### The share of Si replaced by Ge at which Si3SnO8 (Pmmm) attains a prescribed band gap

This search seeks the share of Si replaced by Ge for which the band gap of Si3SnO8 (Pmmm) equals 1.8 eV within 0.1 eV. All runs are PBE calculations in CP2K 2026.2. Only the settings 0, 33.3, 66.7 and 100 % are available for calculation.

The first run, at 0 %, gives 2.6 eV. At the starting setting, which lies at one end of the range, the value came out too high. All remaining candidates lie on one side of this setting. Of these, 66.7 % was run next. Its result is 1.0 eV. A linear estimate from the last two runs places the target near 33 %. The run at 33.3 %, the nearest available setting, gives 1.8 eV. The deviation from 1.8 eV is within the tolerance. In total, the search took three runs.